Pressure as a handle on the lattice parameter a of InN (zinc blende)

The task is to find the pressure that brings the lattice parameter a of InN (zinc blende) to 4.9671 Å, within 0.0080 Å, using vdW-DF-C09 in SIESTA 5.4.2. Here the choice is fixed in advance: a run is possible at 0, 5, 10 and 15 GPa and at no other setting.

First we try 0 GPa, which gives 5.0327 Å. So far the result is too high. We know that pressure usually shortens the lattice parameters. That points us to 10 GPa, which comes out at 4.9182 Å. From a linear estimate based on the last two runs, the target should be near 5.7 GPa, so the next run is at 5 GPa, the nearest available, giving 4.9715 Å. That is within the tolerance, so we stop.